Finding a crystal with a given band gap among crystals of space group P4/mmm

Which of 9 crystals of space group P4/mmm has a band gap of 2.485 eV, within 0.100 eV? To answer this, rSCAN calculations are run in GPAW on one candidate after another. All structures entering these calculations had previously been relaxed with PBEsol. The mean atomic mass of every candidate is already known and is listed in the following table.

\begin{tabular}{lr}
\hline
candidate & mean atomic mass (u) \\
\hline
Rb2CdPbCl6 & 70.32 \\
SrCaLi2H6 & 14.76 \\
Zr2Fe4SnC & 67.07 \\
HfTaC2 & 95.87 \\
Cs2CdPbCl6 & 79.81 \\
BaSrO2 & 64.24 \\
Ca2HfSnO6 & 47.34 \\
Sn2Pb2TeSe2S & 121.18 \\
ZnAg & 86.62 \\
\hline
\end{tabular}

For crystals of space group P4/mmm, it is known from earlier results that the mean atomic mass and the band gap mostly move in opposite directions: those with a higher mean atomic mass tend to have a smaller band gap. This served as a guide in choosing.

The first candidate is Cs2CdPbCl6, and its band gap comes out as 1.502 eV. As this is below the target, the next candidate is BaSrO2, whose mean atomic mass of 64.24 u is lower. Its calculation yields 2.497 eV. This value meets the target within the tolerance, so this crystal is the one being looked for.